Which of 10 crystals that contain phosphorus has a formation energy of −0.156 eV/atom, within 0.030 eV/atom? We calculate the formation energy for one candidate at a time with PBEsol in VASP.

Earlier calculations provide the volume per atom for all candidates, as listed here.

| candidate | volume per atom (Å³) |
|---|---|
| AlIn2Sb2P (Imm2) | 29.4 |
| AlGa6As3P4 (R3m) | 21.2 |
| Al2AsP (P3m1) | 21.7 |
| Mn3Fe3SbP2 (P-6) | 12.3 |
| LiPF4 (P-43m) | 13.5 |
| AlPb2PS6 (Fm-3m) | 19.6 |
| Ta3NbAs2P2 (Cm) | 16.3 |
| Al4Bi2SbP (Pmm2) | 28.0 |
| GaIn5As3P3 (Cm) | 25.8 |
| Ga2In4Sb3P3 (C2) | 27.6 |

Among crystals that contain phosphorus, a larger volume per atom mostly goes with a higher formation energy. Earlier results show this, and the search uses it.

First we calculate AlGa6As3P4. The formation energy is −0.381 eV/atom. This is too low. So a crystal with a larger volume per atom is next: Al2AsP, with 21.7 Å³. It gives −0.493 eV/atom. Al2AsP goes the wrong way. The volume per atom alone does not decide the result. We continue. Since the value is too low, GaIn5As3P3 is tried next for its larger volume per atom of 25.8 Å³. It gives −0.215 eV/atom. A straight line through the last two results puts the target at a volume per atom of about 26.7 Å³. Among those left, Ga2In4Sb3P3 comes nearest (27.6 Å³). It gives −0.141 eV/atom. This is the one that was looked for. The search stops after four runs.